Using PBEsol in VASP, we calculate the maximum gap near the Fermi level of 15 point defects in crystals that contain bismuth one at a time until one reaches 2.599 eV, within 0.080 eV. From earlier calculations, each candidate has the following distance to the site's neighbours:

\begin{tabular}{lrrr}
\hline
candidate & crystal structure & defect & mean distance to neighbours (Å) \\
\hline
ScBiO3 & R3c & Zr-doped, cell of 30 atoms & 2.1050 \\
NaSn2BiO6 & R3 & In-doped, cell of 30 atoms & 2.1783 \\
BiSbTeSe2 & – & 14.3\% I, sheet & 3.3153 \\
NaBiTe2 & R3m & 25\% Mg & 2.7951 \\
LiHf2BiO6 & R3 & Cd-doped, cell of 40 atoms & 2.3903 \\
BiSbTe2Se & – & Mg-doped, sheet, cell of 20 atoms & 2.8644 \\
AlBiO3 & R3c & Si-doped, cell of 40 atoms & 1.8202 \\
GdBi2IO4 & P4/mmm & La-doped, cell of 32 atoms & 2.4761 \\
InBiO3 & R32 & 12.5\% Zn & 2.1962 \\
Bi2Sb2Te5Se & – & Cd-doped, sheet, cell of 20 atoms & 3.0502 \\
LaSc2BiO6 & R3 & 12.5\% Zr & 2.0929 \\
Cs2AgBiCl6 & Fm-3m & Pb-doped, cell of 40 atoms & 2.7450 \\
Ba2TaBiO6 & R-3 & Zr-doped, cell of 40 atoms & 2.0838 \\
Al4Bi2O9 & Pbam & Pb-doped, cell of 30 atoms & 2.2759 \\
Si3Bi2O9 & P6\_3/m & H-doped, cell of 28 atoms & 1.6976 \\
\hline
\end{tabular}

The choice follows a trend seen in earlier results for point defects in crystals that contain bismuth. Those with a larger distance to the site's neighbours mostly have a smaller maximum gap near the Fermi level. First we calculate Pb-doped Cs2AgBiCl6, which gives a maximum gap near the Fermi level of 1.567 eV. The value is too low. Next comes In-doped NaSn2BiO6, whose distance to the site's neighbours of 2.1783 Å is smaller, and it gives 1.662 eV. Since the value lies below the target, we move to a smaller distance to the site's neighbours and take H-doped Si3Bi2O9, at 1.6976 Å. It yields 2.743 eV. A straight line through the last two results puts the target at a distance to the site's neighbours of about 1.7616 Å. Of the candidates left, Si-doped AlBiO3 comes nearest (1.8202 Å), and it gives 2.595 eV. The result lies within the tolerance of the target, which makes this the crystal we seek.